### Finding the strain along [110] under uniaxial stress that sets the product of resistivity and mean free path of Pt (fcc)

For Pt (fcc), the strain along [110] under uniaxial stress is adjusted until the product of resistivity and mean free path comes to 3.64 ×10⁻¹⁶ Ω m², within 0.01 ×10⁻¹⁶ Ω m². The product of resistivity and mean free path is calculated with PBEsol in the unnamed plane-wave code. Runs are available only at 0, +1.5, +3 and +4.5 %.

Starting at 0 %, the calculation gives 3.42 ×10⁻¹⁶ Ω m². The starting setting was the most extreme one available. Its value fell short of the target. Settings on the far side do not exist, so the search moved the other way. With +1.5 %, the value is 3.49 ×10⁻¹⁶ Ω m².

A linear estimate from the last two runs puts the target near +4.7 %. The closest setting is +4.5 %, which gives 3.64 ×10⁻¹⁶ Ω m². This is within the tolerance of the target, so the search stops.